The question is at which strain along [11-20] under uniaxial stress the uniaxial stress of AlIn2N3 (P-3m1) reaches 4.379 GPa, within 0.500 GPa. Calculations with MACE-MPA-0 in MACE provide the answer. Calculations are available only at -2.4, -1.2, +1.2 and +2.4 %, so the search is confined to these settings.

Starting at +1.2 %, the calculation gives 2.775 GPa. Because more stretching needs more tensile stress, a result that is too low points to the side of the range where +2.4 % lies, and the run at that setting gave 5.302 GPa. Although the target of 4.379 GPa lies between the values obtained at the neighbouring settings +1.2 % and +2.4 %, neither value is within the tolerance, so the search found no setting. The nearest result, 5.302 GPa, belongs to +2.4 %, and interpolating along a straight line gives about +2.0 % as the point where the target would be reached.